The task is to find, among 13 crystals that contain germanium, one whose longitudinal speed of sound equals 6.4 km/s within 0.1 km/s. Calculations with rev-vdW-DF2 in CP2K are done one candidate at a time.

Earlier calculations give the mean nearest-neighbour distance for every candidate. The following table lists them.

\begin{tabular}{lrr}
\hline
candidate & structure & mean nearest-neighbour distance (Å) \\
\hline
GeSn & wurtzite & 2.694 \\
BaGeO3 & cubic perovskite & 2.164 \\
Ge2TeS & P4/mmm & 2.900 \\
Ge2SeS & Pm & 2.581 \\
Ge2SeS & R-3m & 2.776 \\
Ge2TeSe & P4/mmm & 2.940 \\
GeSn & zinc blende & 2.701 \\
Ge3C & R3m & 2.156 \\
Rb2Ge2I3Cl3 & Pmmm & 2.954 \\
GeSe & R3m & 2.692 \\
Si3Ge5Pb2 & I-4m2 & 2.528 \\
GeS & R3m & 2.570 \\
SrGeO3 & cubic perovskite & 2.094 \\
\hline
\end{tabular}

Earlier results for crystals that contain germanium show a pattern. Those with a larger mean nearest-neighbour distance mostly have a lower longitudinal speed of sound. This guides the choice of candidates.

First, Ge2SeS (R-3m) is calculated. Its longitudinal speed of sound is 5.0 km/s. The value is too low. A smaller mean nearest-neighbour distance is called for, so Si3Ge5Pb2 comes next (2.528 Å). The result is 4.1 km/s. The rule of thumb fails for Si3Ge5Pb2. Its result lies further from the target. So the mean nearest-neighbour distance is only a partial guide, and the search continues. The next candidate, SrGeO3, has a smaller mean nearest-neighbour distance of 2.094 Å, since the last result was too low. It gives 7.2 km/s. A straight line through the last two results puts the target at a mean nearest-neighbour distance of about 2.206 Å. Of the remaining candidates, BaGeO3 comes nearest, at 2.164 Å. It gives 6.5 km/s. With 6.5 km/s for BaGeO3, the target is met. The search is finished after four runs.